### Finding the biaxial strain in the (001) plane at which ScRu (CsCl type) reaches a wanted in-plane stress

We look for the biaxial strain in the (001) plane at which ScRu (CsCl type) has an in-plane stress of -1.859 GPa (to within 0.400 GPa), using PBE in Quantum ESPRESSO. Runs can be performed at -1.5, -0.75, +0.75 and +1.5 %, but not at any intermediate setting.

Starting at -1.5 %, we obtain -4.075 GPa. The value we have is too low, and more stretching needs more tensile stress. This places the next run at +0.75 %, which returns 1.929 GPa. Fitting a straight line to the last two runs gives about -0.67 %. Running at -0.75 %, the nearest setting, yields -1.999 GPa. This matches the target of -1.859 GPa within the tolerance, so the search ends.